Dependence of the mean nearest-neighbour distance of AlGa2Sb2As (Imm2) on shear strain between [001] and [100]

Target: a mean nearest-neighbour distance of 2.585 Å for AlGa2Sb2As (Imm2), to within 0.001 Å. Variable: shear strain between [001] and [100]. Calculations: PBE, VASP 6.6.1. Calculations are available only at 0, +1.5, +3 and +4.5 %.

At 0 %, the calculation yields 2.603 Å. The value from the first run, taken at the outermost setting, was too high. This left one side of the range open, and +3 % was tried next, with the result 2.591 Å. A straight line through the last two results puts the target near +4.5 %. At +4.5 %, the nearest setting available, the value is 2.585 Å. At +4.5 %, with 2.585 Å, the target of 2.585 Å is met after three runs.